Finding the biaxial strain in the (0001) plane that gives Li2TaNbO6 (R3) the wanted band gap

The task is to find out at which biaxial strain in the (0001) plane the band gap of Li2TaNbO6 (R3) equals 3.43 eV, within 0.01 eV, using calculations with LDA in SIESTA 5.4.2. The available settings are -1.6, -0.8, 0, +0.8 and +1.6 %, and runs can only be done at these values.

The first run, at -0.8 %, gives 3.41 eV.

This value is below the target. With only one run, we cannot yet tell which direction helps, so we try -1.6 % next and get 3.43 eV. That is close enough to the target of 3.43 eV, so the search stops here after two runs.